**Locating the biaxial strain in the (11-20) plane at which ScGaN2 (P3m1) reaches a set mean nearest-neighbour distance**

At which biaxial strain in the (11-20) plane does the mean nearest-neighbour distance of ScGaN2 (P3m1) reach 1.9954 Å, within 0.0010 Å? We answer this with PET-OMAD-S calculations in UPET 0.3.1. We can run the calculation at -2, -1, 0, +1 and +2 %, but not at any other setting.

A first run at +1 % yields 1.9888 Å.

The current result is too low, and stretching a crystal usually moves its atoms apart. The search accordingly continues with +2 % and obtains 1.9951 Å.

This is within the tolerance, so the search stops here.